## ZrPtGe (half-Heusler): reaching a set phonon-limited hole mobility at 300 K in the strained plane by adjusting biaxial strain in the (001) plane

The question for ZrPtGe (half-Heusler) is at which biaxial strain in the (001) plane its phonon-limited hole mobility at 300 K in the strained plane reaches 538.6 cm²/(V s), within 20.0 cm²/(V s). I am answering it with r2SCAN calculations in VASP. The mobility also draws on other calculations: HSE06 bands from VASP, and GGA electron–phonon couplings from Quantum ESPRESSO. I have set up calculations at -4.5, -3, -1.5 and 0 % only. Settings between these values are not possible.

I started at 0 %, which gives 180.1 cm²/(V s). First run: extreme setting, value too low. Remaining settings lie on one side. Run at -1.5 % gives 287.7 cm²/(V s). A straight line through the last two runs reaches the target at about -5.0 %. The nearest available setting is -4.5 %, which gives 537.7 cm²/(V s). With that, the target of 538.6 cm²/(V s) is met within the tolerance, after three runs in total.

The runs described in this report are summarised below in the order they were made.

| strain (%) | phonon-limited hole mobility at 300 K in the strained plane (cm²/(V s)) |
|---|---|
| 0 | 180.1 |
| -1.5 | 287.7 |
| -4.5 | 537.7 |